The aim is to find, among 8 crystals of three elements, one with a minimum direct gap of 6.10 eV to within 0.10 eV. Each candidate was calculated in turn with PBE+D3(BJ) in GPAW 26.7.0. Before the calculations, the structures were relaxed using r2SCAN. The table lists the known mean atomic mass of every candidate.

| candidate | structure | mean atomic mass (u) |
|---|---|---|
| GeSe2O6 | P2_1/c | 36 |
| ZnBe2Br6 | C222 | 63 |
| ZnBe2F6 | C222 | 22 |
| ZnBe2Cl6 | C222 | 33 |
| Ag3PS4 | Pmn2_1 | 60 |
| Cu3AgCl4 | P-43m | 55 |
| LiAgCl2 | R-3m | 46 |
| Rb2ICl | P4/mmm | 83 |

Earlier results for crystals of three elements suggest that the minimum direct gap is mostly smaller where the mean atomic mass is higher, and the search uses this as a guide. The first candidate is Rb2ICl, with a minimum direct gap of 3.55 eV. The value is too low, so the next candidate, Cu3AgCl4, has a lower mean atomic mass (55 u). It yields 0.47 eV. The rule of thumb fails for Cu3AgCl4, whose result moved away from the target. Clearly the mean atomic mass is not the whole story, and the search continues. Since the value falls short, we chose ZnBe2F6, with a lower mean atomic mass of 22 u, and obtained 6.03 eV. This crystal matches the target of 6.10 eV, and the search stops.